**Reaching a set minimum direct gap in Si3GeO8 (P-4m2) by adjusting the pressure**

Which pressure brings the minimum direct gap of Si3GeO8 (P-4m2) to 4.848 eV, give or take 0.020 eV? The answer comes from PBE calculations in VASP. No values are stored for settings other than 0, 3, 6 and 9 GPa.

The first run, at 0 GPa, gives 4.646 eV. With the first run at an extreme setting and a result below the target, there is no room to go further out. The search continues with 3 GPa and obtains 4.842 eV. This meets the target: at 3 GPa the value is 4.842 eV, close enough to 4.848 eV, after two runs in all.